Using LDA in FLEUR, we search for the pressure at which the Fermi velocity of TaNiSi2 (I4/mmm) equals 3.05 ×10⁵ m/s within 0.01 ×10⁵ m/s. All calculations use structures relaxed with PBEsol. At present, runs can be done only at 0, 2.5, 5 and 7.5 GPa.

We start at 0 GPa and obtain 3.03 ×10⁵ m/s.

Result of the first run: too low, at the end of the range of settings. The search therefore continues on the one remaining side, with 5 GPa, which gives 3.08 ×10⁵ m/s.

The last two runs, joined by a straight line, point to about 2.0 GPa. The nearest setting available is 2.5 GPa, which gives 3.05 ×10⁵ m/s.

This is close enough to the target, and the search ends after three runs.